Exercise: at which share of In replaced by Al does the shear modulus of InAs (zinc blende) reach 29.3 GPa, within 0.5 GPa? Calculations with PBEsol in GPAW 26.7.0 answer this. The available settings are limited to 25, 50, 75 and 100 %.

At 50 %, the first run gives 32.4 GPa. The value is above the target, but one point gives no direction. A second run at 75 % gives 35.5 GPa.

Drawing a straight line through the last two points puts the target near 25 %. We run the nearest setting, 25 %, and get 29.6 GPa. The result meets the target 29.3 GPa within the tolerance, so no further run is needed.